# Matching a target maximum zone-centre phonon frequency without LO shift within a set of crystals of two elements

The target is a maximum zone-centre phonon frequency without LO shift of 578.32 cm⁻¹ ± 30.00 cm⁻¹. Among 11 crystals of two elements, candidates are calculated one by one using LDA (CP2K).

For each candidate, the volume per atom is available from earlier calculations and is given in the table below.

| candidate | structure | volume per atom (Å³) |
|---|---|---|
| CdS | wurtzite | 24.4 |
| Si5Ge | P3m1 | 19.9 |
| SnC | zinc blende | 15.2 |
| NiBi | NiAs type | 18.4 |
| GaAs | zinc blende | 22.2 |
| SiC | Pmma | 10.4 |
| Ge7C | R3 | 17.6 |
| Ca2C | antifluorite | 19.4 |
| SnAs | rock salt | 22.7 |
| CuN2 | fluorite | 8.7 |
| Si3N4 | I-43d | 9.4 |

Previous results for crystals of two elements establish a tendency for the maximum zone-centre phonon frequency without LO shift to be lower where the volume per atom is larger. The search makes use of this. For Si5Ge, the first candidate, the calculated maximum zone-centre phonon frequency without LO shift is 511.42 cm⁻¹. The result is too low. Next is a crystal with a smaller volume per atom: NiBi, with 18.4 Å³. It gives 226.72 cm⁻¹. The value for NiBi does not follow the expected dependence on volume per atom. The search proceeds with the remaining candidates. With the result too low, Si3N4 follows, having a smaller volume per atom of 9.4 Å³. It gives 933.15 cm⁻¹. A straight line through the last two results places the target at a volume per atom of about 13.9 Å³. The closest remaining candidate is SnC (15.2 Å³), which gives 572.63 cm⁻¹. This is the crystal that was sought, and the search ends.